The biaxial strain in the (100) plane at which ReMoP2Cl2 (Cm) reaches a target volume per atom

Using PBE+D3(BJ) in VASP 6.6.1, we determine the biaxial strain in the (100) plane at which ReMoP2Cl2 (Cm) attains a volume per atom of 17.109 Å³, to within 0.050 Å³. We compute this quantity only at -4.5, -3, -1.5 and 0 %.

A first calculation at 0 % gives 17.478 Å³. Because stretching a crystal usually gives it more volume and the present value is too high, we choose −1.5 % as the next setting. It gives 17.123 Å³. This run satisfies the tolerance and completes the search.